For TaVN2 (P-6m2), which biaxial strain in the (10-10) plane gives an in-plane stress of -17.90 GPa, within 2.00 GPa? We answer this with calculations in UPET, using PET-MAD-S 1.6. Runs are possible at -2.4, -1.2, +1.2 and +2.4 % and at no other settings.

Starting at +2.4 %, we obtain 16.65 GPa.

The value so far is too high. Since more stretching needs more tensile stress, the next setting to try is +1.2 %, which gives 8.41 GPa.

The last two points, joined by a straight line, reach the target at about -2.6 %. The closest available setting, -2.4 %, gives -18.76 GPa.

That is close enough to the target to count, and the search ends here.

The table below lists every run described above, in the order in which it was carried out.

| strain (%) | in-plane stress (GPa) |
|---|---|
| 2.4 | 16.65 |
| 1.2 | 8.41 |
| -2.4 | -18.76 |